Calculations with PET-MAD-S 1.6 in UPET are used to find which of 14 crystals that contain copper has a Debye temperature of 175.9 K, within 10.0 K. They are made for one candidate at a time. For every candidate the mean atomic mass is already known, and the table below lists it.

```
candidate	structure	mean atomic mass (u)
CuAgIrRu	P3m1	116
NaCuSnN2	P-4m2	47
BeCuN	P2_1/c	29
Cu2PdO4	I4_1/a	43
Ga2CuPS2	I-4m2	50
TiCu4Ru	F-43m	67
In2CuPS2	I-4m2	65
Al3Cu	Cu3Au type	36
InCuAgAu	P3m1	121
AlCuTe2	R3m	86
Cu4I3Br	P-43m	89
AlCu2Pt	P-3m1	87
AlCuO2	P6_3/mmc	31
Mg2Cu4Se3S3	P3m1	53
```

Earlier results for crystals that contain copper show that those with a higher mean atomic mass mostly have a lower Debye temperature. This guides the choice of the next candidate.

We begin with NaCuSnN2 and obtain 297.7 K. Too high. Following the rule of thumb, we choose TiCu4Ru, whose mean atomic mass of 67 u is higher, and find 443.1 K. With TiCu4Ru the value moved the wrong way. The mean atomic mass guides the search, but it does not decide everything, and we carry on. Since the value is too high, the next candidate is InCuAgAu, with a higher mean atomic mass of 121 u. Its result is 171.2 K. With this, the crystal that matches the target of 175.9 K has been found.